The aim is to find, among 15 crystals that contain phosphorus, a crystal whose minimum direct gap is 1.474 eV to within 0.080 eV. Each candidate is calculated in turn with LAK using VASP 6.6.1. These calculations start from structures that had already been relaxed with r2SCAN.

The mean atomic mass is already known for every candidate and is listed below.

| candidate | structure | mean atomic mass (u) |
|---|---|---|
| SiGeP2O | P2_1 | 35.7 |
| GaInP2 | P3m1 | 61.6 |
| CaZn2P2 | P-3m1 | 46.6 |
| Al3AsPN | Imm2 | 33.5 |
| In6As5P | Pm | 91.2 |
| B3P2N | Imm2 | 18.1 |
| Al3Ga2AsP4 | R3m | 41.9 |
| AlGa4P5 | R3m | 46.1 |
| In4As2PN | I-4 | 81.8 |
| Al4SbP2N | P-4m2 | 38.2 |
| Al2AsP | Cm | 40.0 |
| Al5SbAsP3 | R3m | 42.5 |
| In8As5P3 | P2 | 86.6 |
| Al2In4Sb3P3 | Cm | 81.0 |
| Al7GaP8 | Pm | 31.6 |

Since earlier results for crystals that contain phosphorus show that a higher mean atomic mass mostly comes with a smaller minimum direct gap, that relation is used to decide which candidate to try.

1. Starting with In4As2PN, the calculation gives 0.267 eV.
2. Being too low, this calls for a candidate with a mean atomic mass that is lower. CaZn2P2, at 46.6 u, gives 1.900 eV.
3. A straight line through the last two results puts the target at a mean atomic mass of about 55.8 u. Of the remaining candidates, GaInP2 comes closest at 61.6 u, and it gives 1.498 eV.

This is the crystal we were looking for, so the search stops here.